Find the strain along [0001] under uniaxial stress for which the minimum direct gap of GaIn3O6 (R3) equals 2.826 eV, within 0.009 eV. The calculations use HSE06@PBE and run in GPAW. The crystal structures were relaxed beforehand with PBE. The allowed settings are -2.4, -1.2, 0, +1.2 and +2.4 %. We cannot run a calculation at any other setting.

At 0 %, the first calculation gives 2.752 eV. Too low. With one point we cannot tell which way to move. So we try +2.4 %. The result is 2.626 eV. Fit a straight line to the last two points. The target falls at about −1.4 %. So the next run is at −1.2 %. It gives 2.803 eV. Right direction, not far enough. Next is −2.4 %, which gives 2.846 eV. No setting meets the tolerance. The target 2.826 eV falls between the results for −2.4 % and −1.2 %, which are neighbouring settings. The closer of the two is −2.4 %. It gives 2.846 eV. A linear estimate puts the target at about −1.8 %.